### Search among crystals of space group Cm for a target band gap

Goal: among 10 crystals of space group Cm, a crystal with a band gap of 1.601 eV (within 0.050 eV). Each candidate was run singly with vdW-DF-cx in SIESTA 5.4.2.

Known beforehand, the mean atomic mass of each candidate is listed below.

```
candidate	mean atomic mass (u)
Sc2Al3InN6	30.81
GePbO2	77.96
Mo2SeS3	61.18
VAlAs2I2	80.26
BaSn3O4	69.68
Ga8Sb3As5	81.10
WSnS4	71.80
Mg2Zn3CdO6	37.76
Al8Sb3As5	59.73
In8Sb3As5	103.65
```

Among crystals of space group Cm, a higher mean atomic mass had mostly gone with a smaller band gap in earlier results. The search was steered by this.

The first crystal calculated was GePbO2, with a result of 1.312 eV.

Since the value was too low, the next candidate needed a lower mean atomic mass. BaSn3O4, at 69.68 u, was run and gave 0.770 eV.

For BaSn3O4, the result moved away from the target, against the expected trend. The mean atomic mass alone did not settle it. The search was continued. Result too low. Moved to a lower mean atomic mass with Mg2Zn3CdO6 (37.76 u): 1.197 eV.

Below target, so the search went to Sc2Al3InN6, whose mean atomic mass of 30.81 u is lower. Result: 1.592 eV.

The value fell within the tolerance, so the search ended with this crystal.